The question for NbW2Mo3 (Cmm2) is at which biaxial strain in the (010) plane its density reaches 12.687 g/cm³, within 0.050 g/cm³. We answer it with PET-MAD-S 1.6 calculations in UPET. For this study, runs are limited to -3, -1.5, 0, +1.5 and +3 %, with nothing in between.

Starting point: 0 %, which gives 12.788 g/cm³. So far the result is too high. We know that stretching a crystal usually lowers its density, so that points to +1.5 % as the next setting. It gives 12.550 g/cm³. Neither 0 % nor +1.5 % gets within the tolerance, although the target of 12.687 g/cm³ lies between their results. The closer of the two is 0 % (12.788 g/cm³). Drawing a straight line between them, the target would be reached at roughly +0.6 %.